Among 12 crystals that contain tin, one with a minimum direct gap of 2.32 eV, within 0.10 eV, was sought. Each candidate was calculated in turn with TPSS in VASP 6.6.1. The structures used here came from an earlier relaxation with PBEsol. The table below lists the known mean atomic mass of each candidate.

```
candidate,structure,mean atomic mass (u)
SnO2,P3_221,50.2
SnSeO4,C2/c,43.6
Si3SnO8,P3,27.6
Sn3N4,P31c,58.9
SiSn,P6_3/mmc,73.4
Ge3SnTe4,Cm,105.9
SrCaSn2O6,P4/mmm,46.1
SnTeO4,Cmmm,51.7
HfSi2SnO8,Pm,40.1
Si4SnC5,P3m1,29.1
GeSnO4,Cmmm,42.6
Si2Ge2Sn,Cm,64.0
```

For crystals that contain tin, a higher mean atomic mass had mostly gone with a smaller minimum direct gap in earlier results, and this was used to decide which candidate to try.

SnSeO4 came first and gave a minimum direct gap of 2.79 eV. Since the value exceeded the target, SnTeO4, with its higher mean atomic mass of 51.7 u, was taken next, giving 1.86 eV. From the last two results, a linear estimate placed the target near a mean atomic mass of 47.7 u. The candidate closest to this, SrCaSn2O6 with 46.1 u, gave 2.77 eV. By a straight line through the last two points, the target lay at a mean atomic mass of about 48.9 u. Among the remaining candidates SnO2 was nearest (50.2 u) and gave 2.00 eV. Across four runs, the best result was 2.00 eV, obtained for SnO2. The results and the rule guiding the search indicated that the wanted crystal should have a mean atomic mass between 46.1 u and 50.2 u. Since no untried candidate lay in that range, the search was ended there.